The goal is to find the biaxial strain in the (001) plane at which the volume per atom of ZrHf4N5 (I4/m) comes to 11.91 Å³, give or take 0.03 Å³. The tool for this is r2SCAN, run in VASP. Runs were possible at a fixed set of values, namely -1.6, -0.8, 0, +0.8 and +1.6 %.

We start at 0 %. The result is 11.60 Å³.

A known effect guides the next step: stretching a crystal usually gives it more volume. The value so far is too low. So the search moves to +1.6 %. That run gives 11.90 Å³.

The value falls within the tolerance. With two runs, the search is complete.